# Selecting from crystals of the Cu3Au type by their Fermi velocities

Calculations with PBEsol, carried out in SIESTA for one candidate after another, are used to find which of 10 crystals of the Cu3Au type has a Fermi velocity of 4.320 ×10⁵ m/s within 0.200 ×10⁵ m/s.

Values of the mean nearest-neighbour distance, known from earlier calculations, are available for all candidates and are gathered below.

```
candidate  mean nearest-neighbour distance (Å)
Fe3Sn                                    2.660
Ni3Sn                                    2.609
Al3Ni                                    2.687
Cd3Ni                                    2.903
NbZn3                                    2.733
CdPt3                                    2.816
InPd3                                    2.813
ScGa3                                    2.874
MgPd3                                    2.764
AlCo3                                    2.502
```

For crystals of the Cu3Au type, earlier results link a larger mean nearest-neighbour distance to a higher Fermi velocity in most cases. The choice of the next candidate follows this rule.

A first calculation, for InPd3, yields a Fermi velocity of 3.545 ×10⁵ m/s. The result lies below the target. The next candidate therefore has a larger mean nearest-neighbour distance, namely ScGa3 at 2.874 Å, and gives 6.954 ×10⁵ m/s. According to a straight line through the two most recent results, the target corresponds to a mean nearest-neighbour distance of about 2.827 Å. Of the crystals not yet calculated, CdPt3, with 2.816 Å, lies nearest, and it gives 4.372 ×10⁵ m/s. That matches the target of 4.320 ×10⁵ m/s within the tolerance, so this is the crystal that was looked for.